## Effect of biaxial strain in the (001) plane on the mean nearest-neighbour distance of Hf3NbO8 (P-4m2)

Target: a mean nearest-neighbour distance of 2.0342 Å for Hf3NbO8 (P-4m2), within 0.0010 Å. Setting varied: biaxial strain in the (001) plane. Method: MS2 in VASP 6.6.1. For this question, the choice is limited to -2.25, -1.5, -0.75 and 0 %, since those are the only settings at which runs are possible.

Starting at 0 %, we obtain 2.0494 Å. At this point the result is too high. It is known that stretching a crystal usually moves its atoms apart. Following that, the next run uses -1.5 %, and the value there is 2.0341 Å. This is acceptably close to the target of 2.0342 Å, so the search is complete. Exactly 2.0342 Å corresponds, by interpolation between the runs, to about -1.490 %.